# Finding the biaxial strain in the (0001) plane that gives Hg2TeS (P3m1) the wanted in-plane stress

So here's the problem: for Hg2TeS (P3m1), what biaxial strain in the (0001) plane gives an in-plane stress of -0.7 GPa, to within 0.1 GPa? We'll work it out with PET-MAD-S 1.6 calculations in UPET 0.3.1. The set of possible runs is limited to -2, -1, +1 and +2 %.

At +2 %, the first calculation comes out at 1.3 GPa.
The current value is too high. It is known that more stretching needs more tensile stress. Following that, the next setting is -1 %, with a result of -0.7 GPa.
That is within the tolerance, so the search ends here, after two runs.